**Adjusting biaxial strain in the (10-10) plane to reach a chosen mean nearest-neighbour distance in AlGa3Sb3As (P3m1)**

Goal for AlGa3Sb3As (P3m1): find the biaxial strain in the (10-10) plane that gives a mean nearest-neighbour distance of 2.615 Å, to within 0.002 Å. Runs are done in MACE 0.3.16 at the MACE-MPA-0 level. The available settings are -2, -1, 0, +1 and +2 %, and no others can be run.

Beginning with 0 %, the value comes out at 2.609 Å. Stretching a crystal usually moves its atoms apart. With the value too low, that points to +1 % as the next setting. Result: 2.616 Å. Target reached, and the search ends after two runs. Between the runs, the exact value of 2.615 Å would be hit at roughly +0.86 %.